**On the pressure required for a given density in CdCuS2 (P-4m2)**

Using MACE and MACE-MPA-0, a series of runs was performed on CdCuS2 (P-4m2) to locate the pressure at which its density equals 4.744 g/cm³ within 0.020 g/cm³. Only the following settings can be computed: 0, 2, 4 and 6 GPa.

At 0 GPa, the initial calculation yields 4.593 g/cm³.
So far the value is too low. It is known that pressure raises the density. The search therefore continues with 4 GPa, and the result is 4.894 g/cm³.
A linear estimate from the last two results places the target near 2.0 GPa, so the next run is made at 2 GPa, yielding 4.750 g/cm³.
The result is within the tolerance, so no further runs are needed. The search required three runs in total.